## Tuning the maximum zone-centre phonon frequency without LO shift of AlCu2Au (Heusler) by pressure

Goal: find the pressure at which the maximum zone-centre phonon frequency without LO shift of AlCu2Au (Heusler) reaches 244.23 cm⁻¹, within 2.00 cm⁻¹. Calculated with PBE in the unnamed code. Settings are limited to 0, 2.5, 5 and 7.5 GPa. Other values cannot be run.

Initial setting 7.5 GPa. Got 249.25 cm⁻¹. Too high at the first run, which sat at the edge of the settings. So we can only go one way. The next run uses 5 GPa. Result: 241.00 cm⁻¹. No setting meets the target. The target of 244.23 cm⁻¹ lies between the results for 5 GPa and 7.5 GPa. Neither result is within the tolerance. The closest is 5 GPa, with 241.00 cm⁻¹. A straight line between the two results reaches 244.23 cm⁻¹ at about 6.0 GPa.